The biaxial strain in the (0001) plane needed for a given density of CoCuAgPd (P3m1)

The aim is a density of 8.81 g/cm³ for CoCuAgPd (P3m1), within 0.01 g/cm³, by changing the biaxial strain in the (0001) plane. Each setting was calculated with SevenNet-l3i5, using SevenNet. Since the calculations can only be done at 0, +0.8, +1.6 and +2.4 %, the question really comes down to which of these settings gets closest.

A first run at 0 % gives 8.96 g/cm³. The current result is too high, and stretching a crystal usually lowers its density. Putting those two together, the next setting to try was +0.8 %. It gave 8.88 g/cm³. Drawing a straight line through the last two results puts the target at roughly +1.50 %. The closest setting I could use is +1.6 %, and it gives 8.81 g/cm³. This result is within the tolerance, which ends the search.